Calculations with PBEsol in VASP were used to find the share of Ta replaced by V at which TaB2 (P6/mmm) has a Debye temperature of 1145.62 K, within 30.00 K. No setting other than 0, 33.3, 66.7 and 100 % is accessible to the calculations.

At 0 %, the first calculation gave 654.13 K.

The search began at an extreme setting. That run gave a value below the target. All remaining candidates therefore lie on one side. The next run, at 33.3 %, gives 748.28 K.

A further step in the same direction, to 66.7 %, gave 887.85 K.

The last change moved toward the target but fell short. A run further on, at 100 %, gave 1161.47 K.

This lies within the tolerance of the target value. No further runs are needed.

An interpolation between the runs places the exact value of 1145.62 K at about 98.1 %.